We looked for a crystal among 12 films with (001) faces whose electron affinity is 3.246 eV, within 0.200 eV, calculating one candidate at a time using LDA in GPAW. Below, each candidate is listed with its band gap as found in earlier calculations.

\begin{tabular}{lrrr}
\hline
candidate & crystal structure & film & band gap (eV) \\
\hline
Mg2SO(001) & – & 8 Å, S at the surface & 0.403 \\
AlGaO3(001) & C2/m & 11.0 Å & 1.533 \\
SrS(001) & rock salt & 11.8 Å & 2.243 \\
LiBr(001) & rock salt & 13.5 Å & 4.906 \\
Hf3TiO8(001) & Immm & 10.0 Å & 1.534 \\
ZnSnO3(001) & C2/m & 5.8 Å & 2.014 \\
ZrHfO4(001) & P2\_1/c & 8.0 Å & 3.312 \\
BaCO3(001) & Pnma & 13.3 Å & 3.681 \\
BaSrSnO4(001) & – & 13 Å, Sr at the surface & 2.858 \\
FeS2(001) & – & 8 Å, S at the surface & 0.396 \\
CaO(001) & rock salt & 14.2 Å & 3.127 \\
Al2O3(001) & C2/m & 5.4 Å & 3.207 \\
\hline
\end{tabular}

For films with (001) faces, previous calculations suggest a simple rule: where the band gap is larger, the electron affinity is mostly smaller. The next candidate is picked accordingly. First in line is LiBr(001). Its electron affinity is 1.788 eV. The value falls short, which points to a crystal with a smaller band gap. Next is ZrHfO4(001) (3.312 eV), giving 3.341 eV. The search is finished: this is the crystal that was sought, found after two runs.